We want the biaxial strain in the (0001) plane at which the density of SiO2 (P3_121) comes to 2.553 g/cm³, give or take 0.009 g/cm³. Calculations with LDA in the unnamed plane-wave code should tell us. For this study, runs are limited to 0, +1.2, +2.4 and +3.6 %, with nothing in between.

The first run, at 0 %, gives 2.721 g/cm³. So far the result is too high. We know that stretching a crystal usually lowers its density, so that points to +1.2 % as the next setting. It gives 2.663 g/cm³. The straight line through the two most recent runs hits the target around +3.5 %. At +3.6 %, the nearest available setting, we get 2.549 g/cm³. That result is within the tolerance, which wraps up the search after three runs.